## The biaxial strain in the (010) plane at which GaAlAs2 (C222) reaches a target band gap

To find the biaxial strain in the (010) plane for which the band gap of GaAlAs2 (C222) is 0.786 eV (within 0.040 eV), I ran a series of PBE calculations in CP2K. Only -1.5, 0, +1.5 and +3 % can be used as settings.

The first run, at 0 %, gives 0.887 eV. Because the result is too high and a single point gives no direction, the next run was at −1.5 %. It yields 0.955 eV. The change went the wrong way. Turning to the other side, at +3 %, gives 0.471 eV. Since the results at 0 % and +3 % bracket the target, the next run was at +1.5 %, between the two. It yields 0.677 eV. Between the neighbouring settings 0 % and +1.5 % the result crosses the target of 0.786 eV, but neither run falls within the tolerance. Of the two, 0 % is closer, at 0.887 eV. Interpolating linearly, I estimate that the target would be reached at about +0.7 %.